At which share of C replaced by Ge does the lattice parameter c of SiC (wurtzite) reach 5.08 Å, within 0.07 Å? We answer this with PET-MAD-S 1.6 calculations in UPET 0.3.1. Calculations exist for 0, 33.3, 66.7, 83.3 and 100 % and for no other settings.

First run: 100 %, giving 6.48 Å. The first run used an end setting and gave a value that was too high. Only settings on one side remain. The next is 66.7 %, which gives 5.91 Å.

A linear estimate from the last two runs points to about 18 %. We run the nearest setting, 33.3 %, and get 5.46 Å. The linear estimate is about 5 %. We use 0 %, the nearest setting, and obtain 5.05 Å. That matches 5.08 Å within the tolerance, and the search is done.